## A target maximum zone-centre phonon frequency without LO shift among crystals that contain oxygen

Which of 12 crystals that contain oxygen has a maximum zone-centre phonon frequency without LO shift of 527 cm⁻¹, within 20 cm⁻¹? Candidates are calculated one at a time with r2SCAN in VASP 6.6.1. Previous calculations give these mean nearest-neighbour distances for the candidates.

| candidate | mean nearest-neighbour distance (Å) |
|---|---|
| In2O (Pn-3m) | 2.1795 |
| Sc3GaO (Pm-3m) | 2.3536 |
| Sr4Sb2O (I4/mmm) | 2.8609 |
| CoPtO2 (R-3m) | 1.9241 |
| CaSnO3 (cubic perovskite) | 2.1763 |
| SiSn6O8 (F-43m) | 1.9413 |
| SnO2 (Pbcn) | 2.0381 |
| BaSiSO6 (F-43m) | 1.8460 |
| MoTeO6 (P4mm) | 1.8410 |
| MgPdO2 (R-3m) | 2.1360 |
| LaTaO4 (P-4m2) | 2.1592 |
| LaCuTeO (P4/nmm) | 2.5239 |

Earlier results for crystals that contain oxygen show that those with a larger mean nearest-neighbour distance mostly have a lower maximum zone-centre phonon frequency without LO shift. This guides the choice among the candidates.

SnO2 is calculated first and gives 744 cm⁻¹.

Above target, so the next pick is Sc3GaO, whose mean nearest-neighbour distance, 2.3536 Å, is larger. Result: 522 cm⁻¹.

That matches the target within tolerance, and the search ends with this crystal.